We have 12 crystals of three elements and want one with a maximum zone-centre phonon frequency without LO shift of 801.62 cm⁻¹, within 20.00 cm⁻¹. The maximum zone-centre phonon frequency without LO shift is calculated for one candidate at a time, with SCAN using VASP 6.6.1. Earlier calculations already give the mean nearest-neighbour distance of each candidate, as listed in the table below.

```
candidate         structure  mean nearest-neighbour distance (Å)
Al2SbAs               P-4m2                                 2.53
ScInN2                P-4m2                                 2.12
BaTiS3                  R3m                                 2.51
In2SbP                P-4m2                                 2.65
AlInBi2               P-4m2                                 2.81
KMgH3      cubic perovskite                                 2.15
LuYO3                  P3m1                                 2.24
HfSnO4                 Cmmm                                 2.07
Al4SbAs3              P-43m                                 2.50
HfSnO3                 P4mm                                 2.08
YScN2                P4/mmm                                 2.35
BaZrO3     cubic perovskite                                 2.28
```

Since earlier results for crystals of three elements show that a larger mean nearest-neighbour distance mostly goes with a lower maximum zone-centre phonon frequency without LO shift, we can use the mean nearest-neighbour distance to guide the choice.

First we calculate LuYO3 and obtain 522.57 cm⁻¹.

Below the target: a smaller mean nearest-neighbour distance is needed, and HfSnO4, at 2.07 Å, gives 792.88 cm⁻¹.

That is close enough to 801.62 cm⁻¹, and the search ends with this crystal.